At which biaxial strain in the (0001) plane does the mean nearest-neighbour distance of Ti3Co3SiGe2 (P-6) come to 2.415 Å, within 0.002 Å? We find out with SevenNet-0 in SevenNet 0.13.0. Our data set gives results at -2, -1, 0, +1 and +2 % only.

Run one uses 0 % and yields 2.423 Å. Our current result is too high. Because stretching a crystal usually moves its atoms apart, we choose -2 % next. That run gives 2.406 Å.

We draw a straight line through the last two results. It hits the target near -0.9 %. We run at -1 %, the closest setting, and get 2.415 Å. This meets the target of 2.415 Å. The search ends.